Selection from crystals with the cubic perovskite structure that contain oxygen by density

Among 12 crystals with the cubic perovskite structure that contain oxygen, a density of 5.5 g/cm³ (tolerance 0.2 g/cm³) is sought. Each candidate is calculated in turn with r2SCAN+D3(BJ) using the unnamed code.

For all candidates, the mean atomic mass is known beforehand:

```
candidate  mean atomic mass (u)
AgWO3                      67.9
KTaO3                      53.6
KWO3                       54.2
SrSiO3                     32.7
RbWO3                      63.5
NaWO3                      51.0
LaAlO3                     42.8
LiWO3                      47.8
SrTiO3                     36.7
MgTiO3                     24.0
TaAgO3                     67.4
RbTaO3                     62.9
```

Earlier results for crystals with the cubic perovskite structure that contain oxygen show that those with a higher mean atomic mass mostly have a higher density. This guides the choice.

First calculated: AgWO3, at 9.6 g/cm³.

To bring the value down, SrSiO3 is taken next, with a lower mean atomic mass of 32.7 u. It gives 5.6 g/cm³.

This is the crystal sought, and the search ends.